Target: an effective electron mass of 0.239 mₑ within 0.020 mₑ, among 16 crystals that contain cadmium. Each candidate was calculated individually with PBE using VASP. Values of the band gap from earlier calculations are collected below for all candidates.

```
candidate            band gap (eV)
HfCdCu2O4 (C2/m)               1.2
CaY4CdSe8 (F-43m)              1.3
Mg2ZnCdO4 (R3m)                1.4
Zn2Cd2TeSe3 (Fmm2)             0.6
Al3InCd2O8 (R-3m)              1.8
ZrCdO3 (R32)                   2.4
Cd5Te2Se2S (Cm)                0.4
CdSi2SnO7 (C2)                 2.6
Cd5Se4S (R3m)                  0.5
Zn4Cd4TeSeS6 (Fmm2)            0.8
CdPbF4 (P4/mmm)                2.9
Be3CdSe2S2 (P3m1)              2.2
Ba3Nb2CdO9 (P-3m1)             3.0
AlIn3Cd2O8 (R-3m)              1.1
MgCd3S4 (Amm2)                 1.5
MgCd2HgS4 (Amm2)               0.8
```

Among crystals that contain cadmium, a larger band gap has mostly gone with a larger effective electron mass in earlier results, and the selection was made accordingly. The first candidate is ZrCdO3, with an effective electron mass of 0.369 mₑ. Since the value exceeds the target, Al3InCd2O8 was taken next because of its smaller band gap of 1.8 eV. The result is 0.249 mₑ. Al3InCd2O8 meets the target with 0.249 mₑ, after two runs.